The question is which of 14 crystals of three elements reaches a maximum lasting d-shell moment of 3.9 μB, within 0.1 μB. Each candidate is calculated in turn, with PBEsol+DMFT in w2dynamics. The structures used here come from a relaxation with PBEsol. That step came first. The calculations assume a paramagnet at 600 K.

Earlier calculations give the maximum instantaneous d-shell moment of each candidate. The table lists them.

| candidate | structure | max. instantaneous moment of a d shell (μB) |
|---|---|---|
| ZnCuO2 | P4/mmm | 1.0 |
| RbMnBi | P4/nmm | 4.0 |
| CoRu5Sn6 | C2/m | 1.6 |
| Mn3FeNi12 | Im-3m | 3.6 |
| AlGaFe3 | R-3m | 2.1 |
| Ga2Fe4Co | R-3m | 2.4 |
| Ta3NbN2 | P3m1 | 1.7 |
| ScCrO3 | R3c | 3.0 |
| HfAlPd2 | Heusler | 0.8 |
| PtIrMo6 | Pm-3 | 1.8 |
| TiZnN2 | I-42d | 1.3 |
| MnCrGe | P6_3/mmc | 2.2 |
| ZrTaV4 | F-43m | 1.9 |
| LiCo2Si | Heusler | 1.3 |

For crystals of three elements, earlier results link maximum instantaneous d-shell moment and maximum lasting d-shell moment. A larger maximum instantaneous d-shell moment mostly comes with a larger maximum lasting d-shell moment. The choice below follows this.

The first candidate, Ta3NbN2, gives 0.0 μB. Below the target. Next candidate: RbMnBi, with a larger maximum instantaneous d-shell moment of 4.0 μB. Result: 3.9 μB. It meets the target of 3.9 μB within the tolerance. The search stops after two runs.